### Searching crystals of three elements for a wanted density

Here we search among crystals. There are 11 crystals of three elements to choose from. We want a density of 8.3 g/cm³ (within 0.3 g/cm³). Each calculation uses GPAW 26.7.0 with WC and covers one candidate.

To guide the choice, we use the mean atomic mass. It is known for all candidates, as listed below.

```
candidate     structure  mean atomic mass (u)
Zr2NiPt          P4/mmm                 109.1
Ga3P2N             P3m1                  47.5
GaInN2             P3m1                  53.1
LiZnSb           P6_3mc                  64.7
GaAlAs2          P4/mmm                  61.6
LiZnN      half-Heusler                  28.8
ZrBeSi         P6_3/mmc                  42.8
Si5SnC6            P31m                  27.6
TaW2Mo             Pmmm                 161.1
TaNbC2            P-6m2                  74.5
ScPdAs     half-Heusler                  75.4
```

We can use a trend seen in crystals of three elements. Those with a higher mean atomic mass mostly have a higher density.

1. Candidate one is Ga3P2N, with a result of 4.5 g/cm³.
2. To bring the value up, the next candidate has a higher mean atomic mass: ScPdAs (75.4 u). The result is 6.7 g/cm³.
3. From a straight line through the last two results, we expect the target near a mean atomic mass of 95.7 u. Among those left, Zr2NiPt is nearest, with 109.1 u. There we get 10.6 g/cm³.

After three runs, the search stops here. The results so far and the search rule point to a mean atomic mass between 75.4 u and 109.1 u. None of the untried candidates has a value in that range. The closest result was that of ScPdAs, at 6.7 g/cm³.